Search for the strain along [111] under uniaxial stress that gives MgTe (rock salt) a target volume per atom

At which strain along [111] under uniaxial stress does MgTe (rock salt) have a volume per atom of 25.006 Å³? A deviation of up to 0.030 Å³ is accepted. The search uses PBE+D3(BJ) calculations run in GPAW. Only the settings -2, -1, 0, +1 and +2 % are available for runs.

A first run at +1 % gives 25.400 Å³. The current value is too high. It is known that stretching a crystal usually gives it more volume. The next setting is chosen on that basis. The run uses 0 %. It gives 25.270 Å³. Drawing a straight line through the last two runs puts the target at about -2.0 %. The run is made at -2 %, as close as possible. It gives 25.021 Å³. This matches the target of 25.006 Å³ closely enough. The search ends.